A target maximum zone-centre phonon frequency without LO shift among crystals of three elements

This exercise looks for a maximum zone-centre phonon frequency without LO shift of 243.3 cm⁻¹, within 6.0 cm⁻¹, among 15 crystals of three elements. Candidates are run one after the other with PET-OMat-S in UPET 0.3.1. Previous calculations provide the bulk modulus of each candidate. The table lists them.

```
candidate  structure  bulk modulus (GPa)
HgZnTe2        P-4m2                  37
Sn2Bi2Se5         Cm                  31
Al2Cu2Pt         R3m                 126
VFeNi6         Fm-3m                 196
Ca5SeS4         C2/m                  52
Ti2AgPt       P4/mmm                 134
HfNb4N5         C2/m                 269
MnFe2Co         Cmmm                 162
NdIrGe3         I4mm                  98
Zn3Ga2Pt3         Pm                 122
LaRu3Pb2      P6/mmm                 120
Al6Cu2Ru       P-3m1                 100
LaPd2As2      P4/mmm                  91
Hg2As3I         C2/c                  30
In3CoNi2        Cmmm                 103
```

Earlier results for crystals of three elements show that those with a higher bulk modulus mostly have a higher maximum zone-centre phonon frequency without LO shift. This guides the choice of the next candidate.

For LaRu3Pb2, the first candidate, the calculation gives 219.1 cm⁻¹.

The result falls short of the target. We pick a crystal with a higher bulk modulus, Ti2AgPt at 134 GPa, and obtain 241.9 cm⁻¹.

This is the crystal the search was looking for.